The search covers 12 crystals with the wurtzite structure for a minimum direct gap of 2.41 eV, within 0.10 eV. Each candidate is run separately with HSEsol in VASP. The structures were relaxed beforehand with r2SCAN, a different method.

The table gives the known mean atomic mass for every candidate.

| candidate | mean atomic mass (u) |
|---|---|
| ZnO | 41 |
| ZnS | 49 |
| SiGe | 50 |
| HgS | 116 |
| AlSb | 74 |
| AlP | 29 |
| SiSn | 73 |
| MgS | 28 |
| InAs | 95 |
| InN | 64 |
| CdS | 72 |
| CdSe | 96 |

For crystals with the wurtzite structure, earlier results suggest that the minimum direct gap is mostly smaller where the mean atomic mass is higher, so the choice follows the mean atomic mass. The first candidate, AlSb, gives 1.55 eV. To go up, the next choice is SiGe, whose mean atomic mass of 50 u is lower. It gives 1.07 eV. The result for SiGe moved away from the target, against the rule of thumb, so mean atomic mass is not all that counts. The search goes on. Since the result falls short of the target, the next candidate is chosen with a lower mean atomic mass. This is MgS, with a mean atomic mass of 28 u, and its calculation yields 4.42 eV. A straight line through the two latest results reaches the target at a mean atomic mass of about 41 u. Next is ZnO, the closest left at 41 u, giving 2.37 eV. The result for ZnO, 2.37 eV, lies close enough to 2.41 eV. This took four runs.